## Finding the share of C replaced by Si that gives C (diamond) a chosen lattice parameter a

At which share of C replaced by Si does the lattice parameter a of C (diamond) come to 4.4210 Å, within 0.0900 Å? The following runs with r2SCAN in GPAW settle this. Only the settings 0, 50, 87.5 and 100 % can be used for runs.

Our first setting is 0 %. The result is 3.5570 Å. With the first result too low and the first setting already at the edge of the range, there is only one direction left to search. Running 50 % next gives 4.3635 Å. The result is within the tolerance, which ends the search.